We are looking among 15 crystals of two elements for one with a maximum zone-centre phonon frequency without LO shift of 243.05 cm⁻¹, give or take 20.00 cm⁻¹. Each candidate is calculated separately with PBEsol in VASP. Here is the mean nearest-neighbour distance of each candidate, as found in earlier calculations.

| candidate | mean nearest-neighbour distance (Å) |
|---|---|
| CoSi2 (fluorite) | 2.301 |
| Bi4Te3 (R-3m) | 3.095 |
| VSi2 (P6_222) | 2.472 |
| IrRu5 (R32) | 2.637 |
| CoAg (CsCl type) | 2.605 |
| BaO2 (Cmcm) | 1.869 |
| TiAl (P4/mmm) | 2.798 |
| GaAu2 (I4/mmm) | 2.763 |
| FePd (NiAs type) | 2.638 |
| Al2Ni (CdI2 type) | 2.454 |
| AlP (wurtzite) | 2.367 |
| HfHg2 (cubic Laves) | 2.970 |
| FeN (zinc blende) | 1.813 |
| Mg2Cd (antifluorite) | 2.884 |
| MgCl2 (Pnnm) | 2.476 |

Earlier results for crystals of two elements show that those with a larger mean nearest-neighbour distance mostly have a lower maximum zone-centre phonon frequency without LO shift. We use this to choose the next candidate. We start with Al2Ni: 361.01 cm⁻¹. Above the target, so a larger mean nearest-neighbour distance is next: FePd with 2.638 Å. Result: 245.40 cm⁻¹. So this crystal is the one we were looking for.